## Finding the biaxial strain in the (100) plane that gives V2FeRu (P4/mmm) a chosen strain normal to the plane

The biaxial strain in the (100) plane is varied until the strain normal to the plane of V2FeRu (P4/mmm), calculated with CHGNet 0.3.0 in the chgnet package, lies within 0.300 % of -1.117 %. Calculations are available only at -1.6, -0.8, +0.8 and +1.6 %.

The search starts at -0.8 %, which gives 1.300 %. +1.6 % comes next and gives -2.379 %. It was chosen because the value so far is too high and a crystal that is stretched in a plane usually gets thinner across it. The last two runs, joined by a straight line, point to about +0.78 %. At +0.8 %, the nearest available setting, the value is -1.235 %. This meets the target of -1.117 % within the tolerance after three runs.

Below, each run appears in the order in which it was made.

```
strain (%)	normal strain (%)
-0.8	1.300
1.6	-2.379
0.8	-1.235
```